# Finding a target Young's modulus among crystals that contain gallium

Using SevenNet-l3i5 in SevenNet, I calculate the Young's modulus of 13 crystals that contain gallium one by one until one comes to 213.0 GPa, within 7.0 GPa.

For each candidate, the volume per atom is known from earlier work, and I collect the values in the following table.

```
candidate             volume per atom (Å³)
CaGaO (P4/nmm)                       16.17
HfGa2Cu2SnO8 (Imm2)                  11.95
Ga2In3Sb5 (C2)                       33.71
ScAl3Ga4O12 (R3)                      9.78
AlGaIn4As4P2 (P1)                    26.53
AlGaCu2O4 (P312)                     10.76
Ga2In3As5 (Imm2)                     27.21
VGaGe (Fdd2)                         14.72
Ga4In2Sb3As2P (Pm)                   28.11
Ba3Sr3GaBiO2 (P-4m2)                 31.37
Al2GaInSb2As2 (Cc)                   28.23
AlGa4SbAs2P2 (Cm)                    23.55
LuGaB4 (Cmmm)                        10.14
```

Earlier results for crystals that contain gallium show that those with a larger volume per atom mostly have a lower Young's modulus. I use this to choose the next candidate.

Starting with AlGa4SbAs2P2, I find 84.1 GPa. Too low. The next candidate should have a smaller volume per atom, so I pick ScAl3Ga4O12 (9.78 Å³), which gives 240.7 GPa. A straight line through the last two results puts the target at a volume per atom of about 12.22 Å³. Of the candidates left, HfGa2Cu2SnO8 comes nearest (11.95 Å³), and it gives 75.4 GPa. I draw a straight line through the last two points and read off a volume per atom of about 10.14 Å³. Among those left, LuGaB4 (10.14 Å³) is nearest, and I get 217.6 GPa. With this result I have found the crystal I was looking for.